**Locating the biaxial strain in the (11-20) plane at which Al2AsP (P3m1) attains a given volume per atom**

For Al2AsP (P3m1), the biaxial strain in the (11-20) plane is sought at which the volume per atom equals 21.9 Å³ to within 0.1 Å³. The calculations employ PET-OMat-S+D3(BJ) and were run in UPET. It should be noted that results can be obtained only at -2.4, -1.2, 0, +1.2 and +2.4 %.

The initial run was made at −2.4 % and produced 20.8 Å³. It is established that stretching a crystal usually gives it more volume. Given that the value so far is too low, the next setting to examine is −1.2 %, and its result is 21.1 Å³.

On a straight-line estimate through the last two results, the target lies at about +2.0 %. The next run was therefore made at +2.4 %, the nearest possible setting, and gave 22.2 Å³. A straight line through the last two runs reaches the target at about +1.4 %. The nearest available setting is +1.2 %, which gave 21.8 Å³. The search is therefore complete, having required four runs in total.